To locate the biaxial strain in the (001) plane giving a minimum direct gap of 0.95 eV (within 0.02 eV) for MnPS3 (C2/m), a series of LDA calculations was run in SIESTA 5.4.2. Structural relaxation had been carried out beforehand with rev-vdW-DF2, and those structures were used without change. The grid of settings comprised -3, -1.5, 0, +1.5 and +3 % only.

The initial setting was 0 %, giving 0.92 eV. As the first result lay below the target and its dependence on the setting was not yet known, the next run was made at -1.5 %. This gave 0.84 eV. The last step had moved in the wrong direction, so the next run was made on the other side, at +3 %. It gave 1.06 eV. With the target between the values obtained at 0 % and +3 %, a run at the intermediate setting +1.5 % was performed, yielding 1.00 eV. Although the target of 0.95 eV fell between the results of the adjacent settings 0 % and +1.5 %, neither was within the tolerance. The nearest result was 0.92 eV, obtained with 0 %. Interpolating linearly gave an estimate of about +0.6 % for the target.

Each calculation reported in this section appears in the table below, in the order in which it was run.

| strain (%) | minimum direct gap (eV) |
|---|---|
| 0 | 0.92 |
| -1.5 | 0.84 |
| 3 | 1.06 |
| 1.5 | 1.00 |